For MgZnTe2 (R3m), a band gap of 1.35 eV is wanted, within 0.01 eV. The pressure that gives it is found from PBEsol calculations in Quantum ESPRESSO 7.5. No settings other than 0, 0.5, 1 and 1.5 GPa can be used for the runs.

A first run at 1 GPa gives 1.39 eV. The value is too high. Which way to go cannot be told from one run. A second run at 0 GPa gives 1.31 eV. The last two runs are joined by a straight line. It meets the target at about 0.50 GPa. At 0.5 GPa, the nearest setting, 1.35 eV is found. This lies within the tolerance of the target. The search is finished after three runs.